**Screening of crystals that contain zirconium for a target density**

Among 11 crystals that contain zirconium, a crystal with a density of 4.6 g/cm³, within 0.1 g/cm³, is sought. Candidates are calculated one after the other with MACE-MPA-0 in MACE 0.3.16.

The following table gives the mean atomic mass, already known, for each candidate.

\begin{tabular}{lrr}
\hline
candidate & structure & mean atomic mass (u) \\
\hline
Zr3TiO8 & I-42m & 37 \\
Zr2Hf4C3N3 & C2/m & 81 \\
ZrNi3Si3Ge & Pm & 53 \\
ZrHfGe2O8 & I-4m2 & 45 \\
Zr3Mo3CN5 & P3m1 & 54 \\
ZrTi2Pb3O9 & P4mm & 64 \\
ZrSiO4 & P4/mmm & 31 \\
ZrNbGe2O8 & P-4m2 & 38 \\
Zr2HfTi2O10 & R-3m & 41 \\
ZrHfSi2O8 & Pmmm & 38 \\
ZrTiSi2O8 & I-4 & 27 \\
\hline
\end{tabular}

Among crystals that contain zirconium, a higher mean atomic mass has mostly been found together with a higher density in earlier results. The choice of the next candidate is guided by this.

A first calculation was made for Zr3Mo3CN5, giving 7.8 g/cm³.

Since the result was too high, ZrTiSi2O8 was chosen next for its lower mean atomic mass of 27 u. A value of 4.6 g/cm³ was obtained.

Since this crystal meets the target, it is taken as the result of the search, which required two runs.